Calculations with PBE+D4 in VASP are used to find the biaxial strain in the (001) plane for which CsBr (rock salt) attains a band gap of 4.46 eV, to within 0.01 eV. The settings considered here are restricted to -4.5, -3, -1.5 and 0 %.

The search is begun at 0 %, where 4.35 eV is found.

The first calculation used the setting at one end of the range and gave a value below the target. The search was accordingly restricted to the remaining side, where -3 % yielded 4.46 eV. The target is thus reached within the tolerance, and the search was completed after two runs.